Finding the thickness of a film with (11-20) faces that gives B2PN (P3m1) a chosen ionisation energy

For B2PN (P3m1), we want to find the thickness of a film with (11-20) faces at which the ionisation energy comes to 4.903 eV, within 0.030 eV. We answer this with calculations using PBEsol in VASP. The settings available to us are limited to 4.3, 5.8, 7.2 and 8.6 Å, so the search has to stay within these values.

As a starting point we choose 8.6 Å, and the calculation gives 4.705 eV. With 7.2 Å, the next run gives 4.910 eV. We chose this setting because the first run, made at one end of the range, gave a value that was too low, which leaves only the settings on one side. This is within the tolerance, so we stop. In total the search needed two runs.